This search looks among 12 crystals of space group Imm2 for one with a minimum direct gap of 4.041 eV, within 0.100 eV. Candidates are calculated one by one with revTPSS in VASP 6.6.1.

Earlier calculations give the volume per atom of each candidate. The table lists these values.

| candidate | volume per atom (Å³) |
|---|---|
| Zn2Hg2PbS5 | 24.4 |
| MgZn2Hg2S5 | 22.7 |
| Zr2SiGeO8 | 10.9 |
| Zn2CdHg2S5 | 23.3 |
| Cd3TeSeS | 29.8 |
| Zn2Hg2SnS5 | 23.5 |
| Al3Ga2As3P2 | 21.9 |
| LaYAl2O6 | 10.6 |
| Hf2SiGeO8 | 10.7 |
| Zn3TeSeS | 22.9 |
| AlIn2SbAs2 | 28.6 |
| LaLuAl2O6 | 10.3 |

Earlier results for crystals of space group Imm2 show a trend. Those with a larger volume per atom mostly have a smaller minimum direct gap. We use this to guide the choice.

For AlIn2SbAs2, the first candidate, the calculated minimum direct gap is 0.339 eV. This is too low, so the next candidate has a smaller volume per atom: LaLuAl2O6, with 10.3 Å³. It gives 4.357 eV. Joining the last two results by a straight line points to a volume per atom near 11.7 Å³. Zr2SiGeO8 is nearest among those left, with 10.9 Å³, and gives 2.332 eV. The value falls short of the target. LaYAl2O6, whose volume per atom is smaller at 10.6 Å³, is calculated next. It gives 4.097 eV. This crystal meets the target. The search took four runs.